Objective: the pressure at which Al2SbAs (P4/mmm) has a lattice parameter c of 5.466 Å, to within 0.004 Å. Method: PBEsol as implemented in VASP. Calculations are available only at the following settings: 0, 1, 2 and 4 GPa.

Starting at 0 GPa, the calculation returns 5.490 Å. The result so far is too high. Given that pressure usually shortens the lattice parameters, 1 GPa is chosen next and yields 5.466 Å. The setting 1 GPa yields 5.466 Å, which satisfies the target of 5.466 Å. Two runs were needed.